To find which of 14 crystals of three elements reaches a density of 5.8 g/cm³ (within 0.2 g/cm³), I calculated candidates one after the other using optB88-vdW in SIESTA 5.4.2.

For guidance I had the mean atomic mass of all candidates already, as in this table.

```
candidate,mean atomic mass (u)
Hf3P2S3 (P-62m),86.7
MoSnS4 (P-6m2),57.1
RbZnCl3 (P6_3/mmc),51.4
KCdCl3 (cubic perovskite),51.6
Cd2AsCl (R3m),83.8
La2CuO4 (I4/mmm),57.9
TiIrSb (half-Heusler),120.6
InAgS2 (I-42d),71.7
Sc2InN3 (P-3m1),41.1
Zn2SeS (P6_3mc),60.4
Si4GeC3 (Cm),27.6
Bi4Te5Se (R-3m),155.3
CdGeP2 (I-42d),61.7
Zr5VN6 (C2/m),49.3
```

Earlier results for crystals of three elements show that those with a higher mean atomic mass mostly have a higher density as well, so I used that to guide the choice.

First up was La2CuO4, with a result of 6.6 g/cm³. Too high, so I picked Sc2InN3, whose mean atomic mass of 41.1 u is lower. Its result was 5.7 g/cm³. Since this is within the tolerance, this crystal is the answer, found after two runs.